**Determination of the biaxial strain in the (100) plane at which Ga3In2As2P3 (Cm) attains a target density**

The aim was to find the biaxial strain in the (100) plane for which the density of Ga3In2As2P3 (Cm) equals 4.84 g/cm³ to within 0.01 g/cm³. To this end, PBE calculations were run with VASP 6.6.1. No runs can be carried out except at -2.25, -1.5, -0.75 and 0 %.

Initially, 0 % was used, and 4.69 g/cm³ was obtained. A value that is too low has been obtained up to this point. Since stretching a crystal usually lowers its density, the setting -0.75 % is selected next, and the result is 4.74 g/cm³. A straight line through the last two runs reaches the target at about -2.25 %. The nearest available setting, -2.25 %, was used next and gave 4.84 g/cm³. The tolerance is met, and the search is concluded with three runs in total.